Selection of crystals with the fluorite structure by density of states near the Fermi level

Starting from 8 crystals with the fluorite structure, candidates were calculated one by one with MS2 in VASP to find one with a density of states near the Fermi level of 0.181 states/eV per atom, within 0.010 states/eV per atom.

Earlier calculations had already given the mean nearest-neighbour distance for every candidate, as shown in the following table.

```
candidate  mean nearest-neighbour distance (Å)
AuSn2                                   2.8808
GeSn2                                   2.9624
IrSn2                                   2.7397
PrO2                                    2.3365
PtSn2                                   2.7833
ScH2                                    2.0626
YH2                                     2.2458
LuH2                                    2.1563
```

Earlier results for crystals with the fluorite structure showed that those with a larger mean nearest-neighbour distance mostly had a higher density of states near the Fermi level. This guided the choice of candidates.

The search began with GeSn2, whose density of states near the Fermi level came out as 0.398 states/eV per atom. The result was above the target, and the next candidate was chosen with a smaller mean nearest-neighbour distance. This was PtSn2 (2.7833 Å), which gave 0.329 states/eV per atom. A straight line through the last two results put the target at a mean nearest-neighbour distance of about 2.3991 Å. Of the crystals left, PrO2 came nearest (2.3365 Å), and it gave 1.566 states/eV per atom. Contrary to the rule of thumb, PrO2 took the value further from the target. The mean nearest-neighbour distance alone did not decide the outcome, and the search went on. Since the value was too high, LuH2 was calculated next, as its mean nearest-neighbour distance of 2.1563 Å was smaller. The result was 0.188 states/eV per atom. This was the crystal that had been looked for, and the search ended after four runs.